## Which of the crystals of space group P4/nmm reaches the target maximum zone-centre phonon frequency without LO shift

The target is a maximum zone-centre phonon frequency without LO shift of 213.11 cm⁻¹, within 9.00 cm⁻¹, among 9 crystals of space group P4/nmm. We evaluate the candidates singly with MACE-MPA-0 in MACE 0.3.16. Previous calculations supply the volume per atom for each candidate, listed here.

```
candidate  volume per atom (Å³)
TiPtSiP                    15.0
CaHf2Pb2                   28.4
ZrPtSiP                    16.3
CaGa2CdPd                  21.4
HfPtSiP                    16.2
SrGeN2                     14.3
TiPdSi                     15.6
BaHfGe                     34.9
TaRuGe                     16.6
```

Earlier results for crystals of space group P4/nmm show that those with a larger volume per atom mostly have a lower maximum zone-centre phonon frequency without LO shift. This guides the choice of candidates.

For CaGa2CdPd, the first candidate, we obtain a maximum zone-centre phonon frequency without LO shift of 183.18 cm⁻¹.

The value falls short, so we move to ZrPtSiP, with a smaller volume per atom of 16.3 Å³. It returns 266.30 cm⁻¹.

The result exceeds the target. We therefore pick TaRuGe, whose volume per atom is larger at 16.6 Å³, and obtain 253.33 cm⁻¹.

After three runs, the search ends without a match. The results so far and the search rule place the volume per atom of the wanted crystal between 16.6 Å³ and 21.4 Å³, yet none of the untried candidates falls in that range. The closest result belongs to CaGa2CdPd, at 183.18 cm⁻¹.